## Finding the biaxial strain in the (0001) plane that gives Mo2TeSe2S (P3m1) a chosen density

For Mo2TeSe2S (P3m1), the density should reach 6.98 g/cm³, within 0.02 g/cm³. The task is to find the biaxial strain in the (0001) plane at which this happens. Each run is a PBE+D3(BJ) calculation in VASP. Results can be computed for -1.6, -0.8, 0, +0.8 and +1.6 %, but not for any other setting.

At 0 %, the first run gives 7.01 g/cm³. So far the result is too high. Since stretching a crystal usually lowers its density, the next setting should be +1.6 %. The run with +1.6 % gives 6.84 g/cm³.

The runs at 0 % and +1.6 % enclose the target. The setting +0.8 % lies between them. There the result is 6.93 g/cm³. The settings 0 % and +0.8 % are neighbours. The target of 6.98 g/cm³ lies between their results. Neither result is within the tolerance. The closest one is 0 %, with 7.01 g/cm³. A straight line between the two results reaches the target at about +0.30 %.

The runs described so far are listed below. The first run is at the top.

```
strain (%)  density (g/cm³)
0                      7.01
1.6                    6.84
0.8                    6.93
```